### Searching among crystals that contain gold for a target elastic constant C12

Which of 11 crystals that contain gold has an elastic constant C12 of 98.80 GPa, within 3.00 GPa? To answer this, candidates are calculated one after another with PBEsol in the unnamed plane-wave code. The formation energy of each candidate is known from earlier calculations and is listed in the table below.

```
candidate  structure  formation energy (eV/atom)
CdAg2Au        P-3m1                     −0.0397
InNi2Au       P4/mmm                     −0.1284
BaIn2AuGe       I4mm                     −0.5477
InAuPdSb        P3m1                     −0.3347
InAuPd2        P-3m1                     −0.2058
CoAuSn        I4/mmm                      0.0033
Y3Zn2Au       P4/mmm                     −0.5358
AlCu5Au2      I4/mmm                     −0.1129
Cs2AuPBr6     P4/mmm                     −1.0059
In2AgAuO4      P-6m2                     −1.0379
NiAuSn        I4/mmm                     −0.1537
```

The choice was guided by earlier results for crystals that contain gold, among which those with a higher formation energy mostly also have a higher elastic constant C12.

We start with BaIn2AuGe, which gives an elastic constant C12 of 44.50 GPa. Too low, so a crystal with a higher formation energy is tried: CoAuSn, at 0.0033 eV/atom, which gives 103.33 GPa. From a straight line through the last two results, the target should lie at a formation energy of about −0.0391 eV/atom. CdAg2Au, at −0.0397 eV/atom, is the nearest of those left and gives 109.23 GPa. The result of CdAg2Au goes against the rule of thumb and lies further from the target, so the formation energy does not explain everything. The search continues. Since the value is too high, the next candidate is NiAuSn, with a lower formation energy of −0.1537 eV/atom. Its result is 98.30 GPa. This crystal meets the target within the tolerance, which ended the search after four runs.